Effective hole mass across crystals that contain phosphorus: a screening study

Which of the 8 crystals that contain phosphorus reaches an effective hole mass of 0.22 mₑ, within 0.01 mₑ? To answer this, PW91 calculations in GPAW are run for one candidate at a time.

The table below lists the minimum direct gap for each candidate, taken from earlier calculations.

```
candidate          minimum direct gap (eV)
GaInP2 (R3m)                          0.50
Ga3As2P (I-4m2)                       0.51
InP (zinc blende)                     0.44
GaP (zinc blende)                     1.45
Ga4As3P (Pc)                          0.40
AlGa3P4 (Amm2)                        1.60
AlGaInP3 (Imm2)                       1.34
Al2Ga4As5P (Cm)                       0.73
```

Guiding the choice is a trend seen in earlier results for crystals that contain phosphorus, where a larger minimum direct gap mostly goes with a larger effective hole mass.

First in line is Al2Ga4As5P, whose effective hole mass is 0.12 mₑ. Since the result is below the target, the next candidate has a larger minimum direct gap. The choice is AlGa3P4 (1.60 eV), which gives 0.23 mₑ. Its value matches the target of 0.22 mₑ within the tolerance, so the search ends here.